A search was made for the strain along [1-100] under uniaxial stress at which the volume per atom of Al2PN (R3m) equals 14.970 Å³ to within 0.010 Å³, using PET-MAD-S 1.6 as implemented in UPET. Only the settings -1, 0, +1 and +2 % can be examined, as the runs are restricted to these values.

The first calculation, at 0 %, gives 14.889 Å³. It is known that stretching a crystal usually gives it more volume. As the result so far was too low, the search continued with +1 %, yielding 14.972 Å³. That result falls within the tolerance, which brought the search to an end. Exactly 14.970 Å³ would correspond, by interpolation between the runs, to roughly +0.98 %.